Among 12 crystals of space group Cmc2_1 that contain nitrogen, one is sought whose band gap equals 2.21 eV within 0.10 eV. The candidates are calculated one after the other with PBE in VASP. The volume per atom of each candidate is known from earlier calculations and is listed below.

| candidate | volume per atom (Å³) |
|---|---|
| AlN | 10.6 |
| Si3N2 | 14.0 |
| Al3BN2 | 11.7 |
| AlIn2N3 | 14.0 |
| Mg2GeN3 | 12.5 |
| Al2InN3 | 12.2 |
| ScAl2N3 | 11.7 |
| Ga2InN3 | 13.0 |
| MgGe2N3 | 12.7 |
| ScAl3N4 | 11.5 |
| CaGe2N3 | 14.0 |
| Al2GaN3 | 11.0 |

The choice is guided by earlier results for crystals of space group Cmc2_1 that contain nitrogen: where the volume per atom is larger, the band gap mostly takes a smaller value. For AlN, the first candidate, the calculation gives 4.07 eV. As the value exceeds the target, the next candidate should have a larger volume per atom. This is Al2InN3, at 12.2 Å³, which gives 2.16 eV. The search is thus complete: this crystal meets the requirement within the tolerance.